# Screening films with (010) faces for a chosen ionisation energy

Our goal is to find, among 9 films with (010) faces, a crystal with an ionisation energy of 5.5 eV, to within 0.1 eV. The ionisation energy is calculated with vdW-DF-cx in SIESTA, one candidate at a time. We took the structures as relaxed with PBE and did not relax them again. Earlier calculations give us the band gap of every candidate, as listed here:

<table>
<tr><th>candidate</th><th>crystal structure</th><th>film</th><th>band gap (eV)</th></tr>
<tr><td>TaAlN2O(010)</td><td>Cc</td><td>12.2 Å</td><td>1.405</td></tr>
<tr><td>Sc5InN6(010)</td><td>Cmmm</td><td>20.5 Å</td><td>0.336</td></tr>
<tr><td>GaIn3Sb4(010)</td><td>Cm</td><td>9.2 Å</td><td>0.712</td></tr>
<tr><td>RbKLa2Te4(010)</td><td>C2/m</td><td>7.1 Å</td><td>1.137</td></tr>
<tr><td>Ga2SbAs(010)</td><td>Pmc2_1</td><td>7.3 Å</td><td>0.445</td></tr>
<tr><td>Cd5Se2S3(010)</td><td>Cm</td><td>8.5 Å</td><td>1.670</td></tr>
<tr><td>Si2N2O(010)</td><td>Cmc2_1</td><td>8.3 Å</td><td>2.865</td></tr>
<tr><td>MgZn4CdO6(010)</td><td>Cm</td><td>10.0 Å</td><td>1.451</td></tr>
<tr><td>Ta2O5(010)</td><td>Cmmm</td><td>13.1 Å</td><td>0.817</td></tr>
</table>

Earlier results for films with (010) faces show that those with a larger band gap mostly have a higher ionisation energy, and we use this to guide the choice.

The first candidate is MgZn4CdO6(010), which gives 6.4 eV.

The result exceeds the target. The next choice, Ta2O5(010), has a smaller band gap of 0.817 eV and gives 5.5 eV.

That matches the target of 5.5 eV, and we can stop after two runs.